### The in-plane stress of Mg2As2O7 (C2/m) and the biaxial strain in the (001) plane that delivers it

At what biaxial strain in the (001) plane does the in-plane stress of Mg2As2O7 (C2/m) reach 1.36 GPa, to within 0.30 GPa? Calculations with PBEsol in SIESTA answer the question. Only certain settings are open to the calculations here, namely -2, -1, +1 and +2 %.

The opening run is made at +2 % and returns 2.49 GPa.

So far the value is too high. Since more stretching needs more tensile stress, the next setting to try is +1 %, which gives 1.30 GPa. That lies within the tolerance, and no further runs are needed.